The runs below seek the share of Pb replaced by Cd at which PbS (rock salt) has a maximum zone-centre vibration frequency of 145 cm⁻¹, within 8 cm⁻¹. All of them were carried out with r2SCAN in VASP. Runs can be carried out at 0, 25, 50, 75 and 100 % and at no other settings.

Starting at 75 %, the value obtained is 226 cm⁻¹. This is too high, and a single run does not show which way to move, so a second run is made at 25 %, which gives 140 cm⁻¹.

The result falls within the tolerance around the target 145 cm⁻¹, which ended the search after two runs. By interpolation between the calculated points, the value would be exactly 145 cm⁻¹ at about 27.9 %.